We are looking among 10 films with (001) faces that contain boron for one with a surface energy of 2.6 J/m², give or take 0.1 J/m². Candidates are calculated one by one with SevenNet-0 in SevenNet 0.13.0.

From earlier calculations, the candidates have the following values of mean nearest-neighbour distance:

```
candidate     crystal structure    film  mean nearest-neighbour distance (Å)
VB(001)                    Cmcm   8.9 Å                                 2.00
Mg2MnB6(001)               C2/m   6.1 Å                                 1.88
CoB(001)                   Pnma   3.9 Å                                 1.89
FeB(001)                   Pnma   7.9 Å                                 1.92
ScBN2(001)                 C2/m   4.9 Å                                 1.64
NiB(001)                   Cmcm   8.9 Å                                 1.90
Fe2MoB4(001)               Immm  18.8 Å                                 1.94
CoWB(001)                  Pnma   9.8 Å                                 2.16
ThB12(001)                Fm-3m  11.3 Å                                 1.77
MnB(001)                   Pnma   6.2 Å                                 1.95
```

Earlier results for films with (001) faces that contain boron show that a larger mean nearest-neighbour distance mostly goes with a higher surface energy. We use that to guide the choice.

1. First up is CoWB(001), with a surface energy of 3.7 J/m².
2. The result is above target, so a smaller mean nearest-neighbour distance is called for. VB(001) has 2.00 Å and comes out at 3.3 J/m².
3. A straight line through the last two results puts the target at a mean nearest-neighbour distance of about 1.72 Å. Of the crystals left, ThB12(001) comes nearest, at 1.77 Å, and it gives 2.0 J/m².
4. A linear estimate from the last two points lands at about 1.88 Å for mean nearest-neighbour distance. The closest remaining candidate is Mg2MnB6(001) (1.88 Å), which gives 1.6 J/m².
5. The result for Mg2MnB6(001) moved away from the target, against the rule of thumb, so mean nearest-neighbour distance is clearly not the whole story. We carry on. Since the value is too low, we try MnB(001), which has a larger mean nearest-neighbour distance of 1.95 Å. Result: 2.7 J/m².

That matches the target of 2.6 J/m², and the search ends with this crystal.